Calculations at the WC level in SIESTA are used here to find at which biaxial strain in its plane the film height of ReWSe3S (single layer) equals 3.37 Å, within 0.01 Å. The available settings are -1.5, 0, +1.5 and +3 %, and runs at settings in between are not possible.

The search begins at 0 %, which gives 3.48 Å. That is too high, and one run does not show which way to go, so a second run follows at +3 %. It gives 3.38 Å. That is close enough to 3.37 Å, and the search stops after two runs.